Among 10 crystals that contain magnesium, we seek an effective hole mass of 0.323 mₑ, within 0.040 mₑ. Each trial is one r2SCAN+D3(BJ) calculation in GPAW 26.7.0. Below, band gap for each candidate, taken from earlier calculations.

| candidate | structure | band gap (eV) |
|---|---|---|
| Mg2In2Te2Se3 | P-3m1 | 1.6 |
| Mg2Si | antifluorite | 0.4 |
| CaMg2Bi2 | P-3m1 | 1.1 |
| MgCd2SnO4 | Amm2 | 0.9 |
| MgCl2 | CdI2 type | 6.4 |
| MgH2O2 | P-3m1 | 5.4 |
| MgBe7C4 | P-43m | 1.3 |
| Mg3BeC2 | Pn-3m | 1.1 |
| MgBeC | half-Heusler | 1.3 |
| MgZnI4 | P2/m | 2.4 |

Earlier results for crystals that contain magnesium show band gap and effective hole mass mostly rising together: a larger band gap, a larger effective hole mass. The next candidate is chosen accordingly. The first candidate is CaMg2Bi2, with an effective hole mass of 0.158 mₑ. To bring the value up, we choose a larger band gap. Mg2In2Te2Se3 has 1.6 eV and gives 0.366 mₑ. The result is above the target, so we move to a smaller band gap and take MgBe7C4, at 1.3 eV. Result: 0.342 mₑ. Its value matches 0.323 mₑ within the tolerance, so this is the crystal looked for.